We ask at which share of Sb replaced by As the bulk modulus of Al8In2Sb5P5 (Cm) reaches 79 GPa, within 1 GPa, and answer this with calculations using MACE-MPA-0 in MACE 0.3.16. Only the settings 20, 60, 80 and 100 % enter the calculations, so the answer must come from among them.

The search starts at 100 %, where the result is 82 GPa. With the first run at the edge of the range and its value too high, every remaining candidate lies on one side. The search turns to 60 % and obtains 74 GPa. A linear estimate places the target at about 85 %. Taking the nearest available setting, 80 %, we obtain 79 GPa. The value now falls within the tolerance, which ends the search after three runs.